The aim is to find the pressure that brings the elastic constant C33 of LuPO4 (I4_1/amd) to 356 GPa, within a tolerance of 6 GPa. The calculations are carried out with PET-OMAD-S in UPET. The accessible settings are limited to 0, 3, 6 and 12 GPa, and the answer is therefore confined to these values.

The series began at 0 GPa, with a result of 284 GPa. Since the first run already sat at the end of the range and fell short of the target, the only settings left to test are on the opposite side. Setting 3 GPa was taken next and gave 313 GPa. A linear estimate from the last two results places the target near 7.4 GPa. The run at 6 GPa, the closest setting available, gave 353 GPa. This result falls within the accepted tolerance around the target of 356 GPa. No further setting was tested.